This search concerns Mg4Zn3O7 (Imm2): which biaxial strain in the (010) plane gives a mean nearest-neighbour distance of 2.062 Å, within 0.002 Å? Each run is a rigid-ion Morse calculation in LAMMPS. The settings available for the runs are 0, +1, +2 and +3 %, and no others.

The search opens with a run at 0 %, which gives 2.095 Å. The value from the first run, made at the extreme setting, is too high. With only one direction left, we take +1 % next. The result is 2.090 Å.

Right direction, but still short. Going on to +2 % gives 2.076 Å. The linear estimate from the last two runs puts the target near +3.0 %. We run at +3 %, the closest setting available, and get 2.063 Å. That is within the tolerance, and the search ends after four runs.